For TaNbC2 (P-6m2), the share of Nb replaced by W was sought at which the calculated density of states near the Fermi level equals 0.49 states/eV per atom within 0.01 states/eV per atom. All runs used PBEsol in Quantum ESPRESSO. Runs are restricted to 0, 33.3, 66.7 and 100 %.

Starting at 66.7 %, the calculation yields 0.60 states/eV per atom.

Because the value is too high and one point alone gives no direction, the next run is placed at 100 %. It yields 0.49 states/eV per atom. That is close enough to 0.49 states/eV per atom, and the search concludes after two runs.